Which of 12 films that contain strontium has an ionisation energy of 3.11 eV, within 0.10 eV? The ionisation energy is calculated with PBE in CP2K, one candidate at a time. Crystal structures were taken from earlier PBEsol relaxations. Earlier calculations give the band gap of each candidate, listed below.

| candidate | crystal structure | film | band gap (eV) |
|---|---|---|---|
| SrCaTi2O6(100) | I-42m | 5.4 Å | 3.277 |
| BaSrTiO4(100) | I4mm | 5.9 Å | 1.800 |
| SrCuSb(11-20) | P6_3/mmc | 8.9 Å | 0.783 |
| SrCaO2(11-20) | P-6m2 | 6.8 Å | 1.108 |
| BaSrHf2O6(100) | I-42m | 11.6 Å | 3.752 |
| Sr3AlN3(0001) | P6_3/m | 13.3 Å | 0.655 |
| Sr2Ca2SiGe(100) | Pmn2_1 | 9.8 Å | 0.255 |
| SrTiO3(100) | I4/mcm | 8.2 Å | 2.488 |
| SrPbF4(11-20) | R-3m | 6.2 Å | 4.404 |
| SrCa3O4(11-20) | R-3m | 5.2 Å | 1.374 |
| Sr2ZrTiO6(100) | I4/m | 5.6 Å | 3.612 |
| SrHfO3(001) | Pnma | 5.7 Å | 3.241 |

Earlier results for films that contain strontium show that those with a larger band gap mostly have a higher ionisation energy. This guides the choice of candidates.

First, SrPbF4(11-20) is calculated. Its ionisation energy is 5.64 eV.

That is too high, so a crystal with a smaller band gap comes next: BaSrTiO4(100), with a band gap of 1.800 eV. It gives 3.54 eV.

A straight line through the last two results puts the target at a band gap of about 1.267 eV. Of the remaining crystals, SrCa3O4(11-20) comes nearest (1.374 eV) and gives 3.07 eV.

This is the crystal the search was looking for.